**Screening of crystals of space group Cm for a target minimum optical phonon frequency**

Calculations with PET-OMAD-S in UPET are made, candidate by candidate, to find which of 12 crystals of space group Cm reaches a minimum optical phonon frequency of 124.67 cm⁻¹ within 3.00 cm⁻¹.

The table below lists the mean nearest-neighbour distance of each candidate, taken from earlier calculations.

| candidate | mean nearest-neighbour distance (Å) |
|---|---|
| AlB5Sb2N4 | 1.63 |
| Zr2HfMoC4 | 2.25 |
| Ga2In3As5 | 2.53 |
| GaInSb2 | 2.69 |
| AlIn4P5 | 2.47 |
| Al8In2Sb5P5 | 2.47 |
| GaIn4BSb6 | 2.62 |
| Ga2In2SbAs3 | 2.53 |
| GeSn3Pb3 | 2.79 |
| In6SbP5 | 2.57 |
| AlGa4As2P3 | 2.38 |
| Zr3Hf3SiC2N3 | 2.25 |

For crystals of space group Cm, earlier results indicate that the minimum optical phonon frequency is mostly lower where the mean nearest-neighbour distance is larger. Candidates are chosen accordingly. Calculation of the first candidate, In6SbP5, yields 39.90 cm⁻¹. As the last value lies below the target, Zr2HfMoC4, with a smaller mean nearest-neighbour distance of 2.25 Å, follows. It yields 126.31 cm⁻¹. The target of 124.67 cm⁻¹ is met, so this is the crystal that was looked for.